# Selecting a crystal by band gap among crystals of space group Cm

Here, 10 crystals of space group Cm are candidates, and the task is to find one whose band gap is 1.23 eV, within 0.06 eV. Band gap is calculated for each in turn with PBEsol in GPAW.

For the candidates, earlier calculations provide the formation energy listed here.

```
candidate   formation energy (eV/atom)
Mg2Zn5O7                         -1.79
AlInS3                           -0.80
MgZn2Cd2O5                       -1.50
Al2InSb3                         -0.10
Y2ZrHfO7                         -3.51
ScNbGe2Te8                       -0.40
Si11Sn3C2                         0.33
MnZnSe2                          -0.45
Sc3SbTe5Se                       -0.95
MnZnCd2Te4                       -0.25
```

Earlier results for crystals of space group Cm show that those with a higher formation energy mostly have a smaller band gap, and this guides the choice. Sc3SbTe5Se is the first candidate. Its band gap is 0.52 eV. Since the result is too low, MgZn2Cd2O5 is chosen for its lower formation energy (-1.50 eV/atom). It gives 0.42 eV. With MgZn2Cd2O5, the result moved away from the target, against expectation from formation energy. Other factors play a part, and the search goes on. Mg2Zn5O7 follows, as its formation energy of -1.79 eV/atom is lower and the last result was too low. The result is 1.24 eV. After three runs, the search ends with Mg2Zn5O7, whose result of 1.24 eV meets the target of 1.23 eV.